Determination of the strain along [1-100] under uniaxial stress required for a target density in MoB2 (P6_3/mmc)

For MoB2 (P6_3/mmc), the strain along [1-100] under uniaxial stress required to bring the density to 7.08 g/cm³, within 0.01 g/cm³, was established by a series of PET-MAD-S 1.6 calculations with UPET 0.3.1. The search is limited to the values 0, +0.75, +1.5 and +2.25 %, at which calculations can be performed.

The search was started at 0 %, where 7.12 g/cm³ was found. The value obtained so far was too high. Since stretching a crystal usually lowers its density, the search moved to +1.5 %, which gave 7.05 g/cm³. From a straight line through the two most recent points, the target is expected at about +0.86 %. The run at +0.75 %, the nearest available setting, yielded 7.08 g/cm³. The deviation from the target of 7.08 g/cm³ is smaller than the tolerance, and the search was stopped at this point.